The question addressed by these r2SCAN+D3(BJ) calculations in VASP is at which share of As replaced by Sb the volume per atom of AlAs (zinc blende) equals 25.08 Å³, within a tolerance of 0.30 Å³. Runs can be performed at 0, 25, 50, 75 and 100 %, and at no settings in between.

The search begins at 0 %, with a result of 22.55 Å³. The opening run sat at one end of the available settings, and the value it produced was too low. The remaining candidates all lie on one side, so 25 % comes next. Its result is 24.11 Å³. According to a straight line through the previous two runs, the target lies at about 41 %. At 50 %, the setting closest to this, the calculation gives 25.71 Å³. Both neighbouring settings, 25 % and 50 %, miss the tolerance, although the target of 25.08 Å³ lies between their results. The search therefore reports 50 % as the closest, with 25.71 Å³. Interpolating linearly between the two results gives an estimate of about 40 %.